The aim is to locate the biaxial strain in the (0001) plane for which the band gap of Ga7InSe7S (P3m1) comes to 0.878 eV within 0.030 eV, using MS2 in GPAW 26.7.0. Before these calculations, all structures had been relaxed with r2SCAN+D3(BJ). Runs are only possible at 0, +1, +2 and +3 %, so the answer has to come from one of those settings.

Starting at 0 %, the calculation yields 1.317 eV.

The first run used the setting at the very end of the range, and its result was too high, so the search continued with the settings on the only side left, beginning with +2 %. It gave 0.873 eV. That is within the tolerance of the target, so the search stops here.